**Tuning the minimum direct gap of SiGe (zinc blende) by biaxial strain in the (001) plane**

To pin down the biaxial strain in the (001) plane at which SiGe (zinc blende) had a minimum direct gap of 2.025 eV, within 0.020 eV, a series of G0W0@LDA runs was made in ABINIT 10.8.3. All crystal structures had been relaxed beforehand using PBEsol. Only a fixed set of settings was available for the simulations: -1, -0.5, 0, +0.5 and +1 %.

Starting at 0 %, the calculation returned 2.251 eV. The first value was too high. Without knowing which way to move, we ran a second calculation at -1 %, which gave 2.339 eV. That step went the wrong way, so the next run was at +0.5 %, on the other side. It gave 2.137 eV. A linear estimate from the last two runs put the target near +1.33 %, so the run was made at +1 %, the closest setting available. It gave 2.025 eV. The value was within the tolerance of the target, which ended the search after four runs.